The pressure required for a chosen lattice parameter c in SrZn2Sb2 (P-3m1)

Target: a lattice parameter c of 7.531 Å for SrZn2Sb2 (P-3m1), give or take 0.010 Å. The setting to find is the pressure. Calculations are done with MACE-MPA-0 in MACE. The available settings are 0, 1, 2 and 4 GPa. There are no runs at any other setting.

The first calculation, at 0 GPa, yields 7.618 Å. The value so far is too high. Since pressure usually shortens the lattice parameters, the next setting to try is 1 GPa, on the side that this points to. It gives 7.538 Å. Inside the tolerance. The search finishes after two runs.